The goal is a crystal with a formation energy of −0.8664 eV/atom. A deviation of up to 0.1000 eV/atom is accepted. There are 9 crystals that contain niobium to choose from. We calculate them one by one with PBE in VASP 6.6.1. The table below gives the mean nearest-neighbour distance of every candidate. These values come from earlier calculations.

\begin{tabular}{lrr}
\hline
candidate & structure & mean nearest-neighbour distance (Å) \\
\hline
NbSnTe2Se2 & P2/m & 2.701 \\
NbVO5 & Cc & 1.785 \\
HfNb2MoN4 & Cm & 2.190 \\
NbCrSi & P-62m & 2.480 \\
Li4Ta3NbGe4O20 & Pm & 1.820 \\
ZrNbAg2 & Amm2 & 2.760 \\
NaSc2NbO6 & P4mm & 2.024 \\
HfTaNb2C4 & Cmmm & 2.246 \\
Ta3Nb & Cmmm & 2.870 \\
\hline
\end{tabular}

In earlier results for crystals that contain niobium, the mean nearest-neighbour distance and the formation energy mostly rise together. A larger mean nearest-neighbour distance thus points to a higher formation energy. This guides the choice.

The search begins with NbCrSi, which gives a formation energy of −0.5112 eV/atom. This is too high. So a crystal with a smaller mean nearest-neighbour distance is next: HfTaNb2C4, with a mean nearest-neighbour distance of 2.246 Å. It gives −0.7425 eV/atom. The last two results define a straight line. It meets the target at a mean nearest-neighbour distance of about 2.121 Å. HfNb2MoN4, at 2.190 Å, is nearest among those left. It yields −1.0414 eV/atom. The target was −0.8664 eV/atom. By the data and the search rule, the wanted mean nearest-neighbour distance lies between 2.190 Å and 2.246 Å. None of the remaining candidates lies in this range. The closest was HfTaNb2C4, at −0.7425 eV/atom. So the search found no crystal.